The question considered here is which of 9 crystals that contain tellurium has a formation energy of -0.1957 eV/atom, within 0.0100 eV/atom. The formation energy is calculated for one candidate at a time with r2SCAN+D3(BJ)-ATM+SOC in the unnamed plane-wave code. The following table gives the mean atomic mass of every candidate, which is available beforehand:

| candidate | structure | mean atomic mass (u) |
|---|---|---|
| Zn5CdTe6 | P31m | 100 |
| In4Te2SeS | P3m1 | 103 |
| CdCuAgGeTe4 | I-4 | 108 |
| CdCu2GeTe4 | I-42m | 103 |
| Ga4Te2SeS | P3m1 | 81 |
| Be5CdTe6 | P31m | 77 |
| CdAg2GeTe4 | I-42m | 114 |
| Al4Te2SeS | P3m1 | 59 |
| In2GeTe | I-42d | 107 |

Earlier results for crystals that contain tellurium show that those with a higher mean atomic mass mostly have a higher formation energy. This guides the choice of candidates. The first calculation concerns Al4Te2SeS, and the result is -0.6190 eV/atom. As the result falls short of the target, the next candidate should have a higher mean atomic mass. Zn5CdTe6, with 100 u, gives -0.5236 eV/atom. A higher mean atomic mass is called for, as the last value was too low. For CdCuAgGeTe4, with a mean atomic mass of 108 u, the calculation gives -0.1892 eV/atom. The search thus ends with this crystal, whose value matches the target of -0.1957 eV/atom within the tolerance.